The task: find the biaxial strain in the (0001) plane at which Si3Ge3N8 (R3) has a strain normal to the plane of -0.5 %, give or take 0.1 %. Calculations with PBE, run in Quantum ESPRESSO 7.5, will answer it. For this question, the allowed settings are -1, -0.5, +0.5 and +1 %. A run at any other setting is not possible.

Our first try is at -1 %, and it gives 0.5 %. So far the value is too high. Since a crystal that is stretched in a plane usually gets thinner across it, the next setting should lie on the side this points to, so we try -0.5 %. It gives 0.2 %. Next, we draw a straight line through the last two points. It meets the target near +0.67 %, so we run at +0.5 %, the closest setting, and get -0.2 %. A straight line through the last two runs reaches the target at about +1.25 %. The nearest available setting is +1 %, which gives -0.5 %. Since this lies within the tolerance, no further runs are needed.